The minimum optical phonon frequency of crystals that contain copper: locating a crystal with a wanted value

The question is which of 10 crystals that contain copper has a minimum optical phonon frequency of 64.90 cm⁻¹, within 6.00 cm⁻¹. It is answered by calculating the minimum optical phonon frequency of the candidates one by one, with PBEsol in VASP. The table below gives the bulk modulus for each candidate, as obtained in earlier calculations.

| candidate | bulk modulus (GPa) |
|---|---|
| Li2CuSb (F-43m) | 59 |
| Cu4AuSn (F-43m) | 138 |
| MgCuO2 (P-4m2) | 126 |
| Be2InCuS4 (I-42m) | 86 |
| Ga3CuP2S2 (P-4m2) | 85 |
| NiCu2Ru (I4/mmm) | 212 |
| CuBr (wurtzite) | 54 |
| CuPdSnSb (P3m1) | 105 |
| NbCu3Te2S2 (Cmm2) | 42 |
| NiCu (P4/mmm) | 200 |

The choice of candidates can be guided by earlier results for crystals that contain copper. In those, the minimum optical phonon frequency was mostly higher when the bulk modulus was higher.

To begin with, the minimum optical phonon frequency of NiCu2Ru is calculated. It is 168.39 cm⁻¹.

The result lies above the target. For this reason CuPdSnSb is taken next, as its bulk modulus is lower (105 GPa). A value of 106.86 cm⁻¹ is obtained.

The value is too high. The next candidate is therefore Li2CuSb, whose bulk modulus of 59 GPa is lower, and 130.92 cm⁻¹ is found for it.

With Li2CuSb, the search has moved away from the target, contrary to the rule of thumb. Bulk modulus is thus only a rough guide, and further candidates are tried. A lower bulk modulus should bring the value down, so NbCu3Te2S2 is chosen, with 42 GPa. Its result is 68.05 cm⁻¹.

Since the result is close enough to the target, 64.90 cm⁻¹, this crystal is taken as the answer.